The question here is which biaxial strain in the (001) plane brings the density of Ba2ScTaO6 (P4/mmm) to 7.00 g/cm³ within 0.02 g/cm³. It is answered with PBE calculations in CP2K. At settings other than -3.6, -2.4, -1.2 and 0 %, no runs could be done.

At 0 %, the first calculation gives 6.90 g/cm³. Up to this point the value was too low. It is known that stretching a crystal usually lowers its density, so the search moved to −2.4 % and obtained 7.12 g/cm³. A linear estimate from the last two runs puts the target at about −1.1 %, so the next run is at −1.2 %, the nearest setting available. It gives 7.01 g/cm³. This is within the tolerance, so the search ended after three runs.